Which of 12 crystals of space group C2/m has an effective hole mass of 0.205 mₑ, within 0.050 mₑ? Runs with PBE+D3(BJ) in VASP 6.6.1 test one candidate at a time.

The band gap of every candidate is known from earlier calculations:

```
candidate  band gap (eV)
WMoTeSe3            0.61
CaMgH4O4            4.13
InBr3               2.40
Hf2SnS6             0.69
GeP                 0.33
ZrHf2TiS8           0.35
ZrHfN2Cl2           1.96
Hg6Si2O7            1.32
HfSn3S8             0.46
As2Se2S             0.57
GaAgBr4             1.03
ScCuBr4             0.34
```

Among crystals of space group C2/m, a larger band gap mostly goes with a larger effective hole mass, according to earlier results. We use this to choose the next candidate. CaMgH4O4 is calculated first. The effective hole mass is 1.356 mₑ. The last result is too high, so the search moves to a smaller band gap. Hg6Si2O7 (1.32 eV) gives 0.760 mₑ. Too high. So the next candidate has a smaller band gap. This is GeP, at 0.33 eV. Result: 0.180 mₑ. This crystal is the one sought. The search ends.